Sought is the crystal among 15 crystals of two elements with an effective hole mass of 1.264 mₑ, within 0.100 mₑ. The effective hole mass is calculated one candidate at a time with LDA in SIESTA 5.4.2.

The band gap of each candidate is known from earlier calculations and is listed below.

| candidate | band gap (eV) |
|---|---|
| Si5Sn3 (P-43m) | 0.52 |
| Sn3O4 (P2_1/c) | 1.80 |
| SiC (wurtzite) | 2.14 |
| MgS (P6_3mc) | 3.35 |
| In2O3 (R-3c) | 1.09 |
| Si6Ge (R3m) | 0.40 |
| AlAs (zinc blende) | 1.41 |
| GaS (R-3m) | 1.47 |
| SiSe2 (Fdd2) | 2.17 |
| SnC (P6_3mc) | 1.17 |
| GaSe (R3m) | 0.71 |
| Li2As3 (C2/m) | 0.48 |
| Ta2O5 (C2/c) | 3.06 |
| AlN (wurtzite) | 4.64 |
| InS (P6_3/mmc) | 0.72 |

Earlier results for crystals of two elements show that those with a larger band gap mostly have a larger effective hole mass. This is used to guide the choice of candidates.

1. Si6Ge is calculated first, giving 0.203 mₑ.
2. This is too low, so a crystal with a larger band gap is taken next: GaS, with 1.47 eV. It gives 0.357 mₑ.
3. The result is too low. SiSe2, whose band gap is larger at 2.17 eV, follows and gives 1.776 mₑ.
4. The linear estimate based on the last two results is a band gap of 1.92 eV. Sn3O4, with 1.80 eV, is the closest candidate left, and 1.251 mₑ is obtained.

The search among the crystals ends here, since this one fulfils the condition.